The study searches 12 crystals that contain selenium for one with a minimum direct gap of 1.33 eV, within 0.03 eV. We compute the minimum direct gap for one candidate after another, using r2SCAN+rVV10 in the unnamed plane-wave code. The following table collects the mean nearest-neighbour distance of the candidates, taken from earlier calculations.

| candidate | structure | mean nearest-neighbour distance (Å) |
|---|---|---|
| Zn2Cd2SeS3 | P3m1 | 2.4068 |
| W3MoSe8 | P-6m2 | 2.5297 |
| Ge2SeS | Pm | 2.4645 |
| In2SeS | P-3m1 | 2.5829 |
| ZrHf2Se5S | P3m1 | 2.6484 |
| Pb5Te3Se2 | R-3m | 3.1595 |
| Sn3TeSeS | P3m1 | 2.9193 |
| Sb2Se3 | Pnma | 2.6446 |
| Pb4Te2SeS | Pm | 2.9530 |
| TaCu3Se4 | P-43m | 2.4369 |
| Cu2Bi2SeSO2 | P4mm | 2.3507 |
| ZrSeS | C2/m | 2.5989 |

Among crystals that contain selenium, a larger mean nearest-neighbour distance mostly goes with a smaller minimum direct gap, according to earlier results. The search uses this to pick the next candidate.

1. Our first calculation, on Pb5Te3Se2, returns 0.77 eV.
2. The value falls short, so we move to Sn3TeSeS, with a smaller mean nearest-neighbour distance of 2.9193 Å. It returns 0.38 eV.
3. The rule of thumb fails for Sn3TeSeS, whose result moves away from the target, showing that the mean nearest-neighbour distance does not settle everything. The search proceeds. Since the value lies below the target, we choose a smaller mean nearest-neighbour distance and calculate Zn2Cd2SeS3 (2.4068 Å), which gives 1.31 eV.

This crystal meets 1.33 eV, and the search concludes.